**Matching the lattice parameter a of BaSrZr2O6 (Fm-3m) to a target by changing the pressure**

At which pressure does the lattice parameter a of BaSrZr2O6 (Fm-3m) reach 8.0842 Å, within 0.0100 Å? We answer this with PET-OMAD-S calculations in UPET. The choice of setting is limited to 0, 4, 8 and 16 GPa.

A first calculation at 0 GPa yields 8.3125 Å.

The current result is too high. It is known that pressure usually shortens the lattice parameters. This points to 8 GPa, which gives 8.1847 Å.

A straight line through the last two runs reaches the target at about 14.3 GPa. The nearest available setting is 16 GPa. It gives 8.0793 Å.

At 16 GPa, the result of 8.0793 Å lies within tolerance of the target. The search ends here.